# Searching among crystals that contain germanium for a prescribed minimum direct gap

We seek, among 13 crystals that contain germanium, a crystal with a minimum direct gap of 4.54 eV to within 0.20 eV. Each candidate is calculated in turn with SCAN, using GPAW. All structures had first been relaxed with r2SCAN, and the present calculations were carried out on these relaxed structures. Each candidate's mean atomic mass is known beforehand, as the following table shows.

```
candidate    structure  mean atomic mass (u)
GeSnSe2         Cmc2_1                  87.3
Si5Ge3            Cmm2                  44.8
MgGe3O7             C2                  32.2
GeO2            P6_222                  34.9
MgGeN2            R-3m                  31.2
HfTiGe2O6        Fm-3m                  46.8
Ge3Sn2Te3S2         Cm                  90.2
Si2GeO6             C2                  25.0
SiGeN2O             Cc                  28.9
SiGe3             P3m1                  61.5
Si7Ge            I-42m                  33.7
YTaSiGeO8        I-4m2                  41.5
MgGeO2            R-3m                  32.2
```

Earlier results for crystals that contain germanium show that those with a higher mean atomic mass mostly have a smaller minimum direct gap. This guides the choice among the candidates.

1. The search starts with MgGeO2, and the result is 1.86 eV.
2. Since the result falls short of the target, we turn to a lower mean atomic mass and take Si2GeO6, with 25.0 u, which gives 5.67 eV.
3. Taking the last two results as lying on a straight line, one expects the target near a mean atomic mass of 27.1 u. We therefore calculate SiGeN2O, whose mean atomic mass of 28.9 u is the closest left, and obtain 4.46 eV.

This is the crystal that was sought, and the search ends here.